Pressure as a control on the band gap of NaInO2 (R-3m)

The aim here is to find the pressure at which NaInO2 (R-3m) attains a band gap of 2.6 eV, to within 0.1 eV. The band gap is computed with PBE in Quantum ESPRESSO. It should be kept in mind that the calculations were restricted to 0, 5, 10 and 20 GPa.

At 0 GPa, the initial run returns 1.9 eV. With the extreme setting already giving too low a value, the search can only proceed in one direction. The next run therefore uses 5 GPa, and the value it gives is 2.1 eV. A linear estimate from the last two results places the target near 17.5 GPa. We therefore run at 20 GPa, the closest available setting, and obtain 2.6 eV. The value falls within the tolerance, and the search stops here, having used three runs.